Goal: a density of 5.8 g/cm³ ± 0.1 g/cm³ among 11 crystals that contain tantalum. Candidates are calculated one by one (PBE+D3(BJ), VASP). The table gives the known mean atomic mass for every candidate.

| candidate | structure | mean atomic mass (u) |
|---|---|---|
| Ta2Se4S | Cm | 101.41 |
| TaAlCl8 | P2 | 49.15 |
| TaAsCl | P6_3mc | 97.11 |
| TiTa2MoS8 | Pmm2 | 63.52 |
| TaTe2 | P6_3mc | 145.38 |
| TaWS4 | Pmma | 82.17 |
| TaWMo2S8 | Pmm2 | 67.76 |
| TaSbAs2I2 | P-6m2 | 117.73 |
| TaGaAs2Br2 | Pm | 93.39 |
| ZrTaTe2S2 | P2/m | 98.58 |
| TaReMo2S8 | Pmm2 | 67.96 |

In earlier results for crystals that contain tantalum, mean atomic masses and densities mostly rise together, a higher mean atomic mass going with a higher density. This guides the choice.

The first candidate is ZrTaTe2S2, with a density of 7.0 g/cm³.

The result is too high. TaWS4, with the lower mean atomic mass of 82.17 u, follows and gives 7.5 g/cm³.

The rule of thumb fails for TaWS4: its result is further from the target. Mean atomic mass does not settle it, so the search continues. To come down, the search turns to a lower mean atomic mass: TaAlCl8 (mean atomic mass 49.15 u) yields 2.9 g/cm³.

By a straight line through the last two results, the target lies at a mean atomic mass of about 69.97 u, so TaReMo2S8 (67.96 u) is next: 6.5 g/cm³.

The last two results, joined by a straight line, point to a mean atomic mass near 64.30 u. TiTa2MoS8, at 63.52 u, comes nearest and gives 5.8 g/cm³.

This is the crystal sought. The search took five runs.